**Dependence of the density of Se (Pm-3m) on share of Se replaced by S**

For Se (Pm-3m), the share of Se replaced by S is sought that gives a density of 3.25 g/cm³, with a tolerance of 0.10 g/cm³. All runs use PBEsol in VASP 6.6.1. The available settings are limited to 0, 25, 50, 75 and 100 %, and each run uses one of these.

At 75 % the first result is 4.09 g/cm³. With the result above the target and only one point available, a probe at 100 % follows and yields 3.24 g/cm³.

The result agrees with the target of 3.25 g/cm³ to within the tolerance, so the search is complete after two runs. By interpolation between the runs, the setting for exactly 3.25 g/cm³ is about 99.7 %.